For TaNbN2 (Pmm2), which shear strain between [100] and [001] brings the mean nearest-neighbour distance to 2.2048 Å? We accept a result within 0.0020 Å. Calculations are done with PBE, using SIESTA 5.4.2. Only 0, +1.5, +3 and +4.5 % can be used as settings.

The search begins at 0 %, where the value is 2.2274 Å. The first run used the setting at one end of the range, and its value came out too high. Only settings on one side remain, so +1.5 % is next. It gives 2.2155 Å.

The linear estimate from the last two runs is about +2.8 %. We take +3 %, the closest available setting. The result is 2.2035 Å. Close enough. The search stops after three runs.